Which of 15 crystals that contain hafnium has a band gap of 2.42 eV, within 0.10 eV? The band gap is calculated for one candidate at a time with PBEsol in GPAW 26.7.0. The crystal structures were relaxed with PBE before these calculations. Already available for all candidates is the mean atomic mass, listed here.

| candidate | structure | mean atomic mass (u) |
|---|---|---|
| BaHfAl2O6 | P4/mmm | 46.6 |
| ZrHf2TiO8 | C222 | 52.0 |
| Zr2HfTiO8 | Amm2 | 44.7 |
| HfMnF6 | Fm-3m | 43.4 |
| LuHfNbAl | Pmm2 | 118.3 |
| HfSiO4 | P-3m1 | 45.1 |
| HfTaNbC3 | P-3m1 | 81.4 |
| HfTiO4 | P2_1/m | 48.4 |
| HfTi2N3 | I4/mmm | 52.7 |
| HfSiGe2N4O2 | P1 | 44.0 |
| HfTiSiGe | Pmm2 | 81.8 |
| HfRu | CsCl type | 139.8 |
| SrCaHfTiO6 | F-43m | 45.0 |
| ZrHfW4 | F-43m | 167.5 |
| ZrHfSiO6 | P3m1 | 43.8 |

Earlier results for crystals that contain hafnium show that those with a higher mean atomic mass mostly have a smaller band gap. This guides the choice of candidates.

For HfSiGe2N4O2, the first candidate, the result is 2.75 eV. For HfTi2N3, chosen for its higher mean atomic mass of 52.7 u after a result that was too high, the calculation gives 0.00 eV. Next is SrCaHfTiO6, with a mean atomic mass of 45.0 u, closest among the remaining candidates to the estimate of 45.0 u from a straight line through the last two results. It gives 2.47 eV. The target is met by SrCaHfTiO6, at 2.47 eV.